The target is a mean nearest-neighbour distance of 2.6131 Å for GaInSbAs (Pm), within 0.0005 Å. The setting to vary is shear strain between [100] and [010]. Each run uses PBE in GPAW 26.7.0. The settings at which a calculation may be performed are restricted to 0, +1.5, +3 and +4.5 %.

A first calculation at 0 % gives 2.6194 Å. The first run used a setting at one end of the range. Its result was too high. Only settings on one side remain. The next run uses +3 %. It gives 2.6128 Å. The target is met within the tolerance. That ends the search after two runs. Between the runs, the value 2.6131 Å is reached at roughly +2.86 %. This comes from interpolation.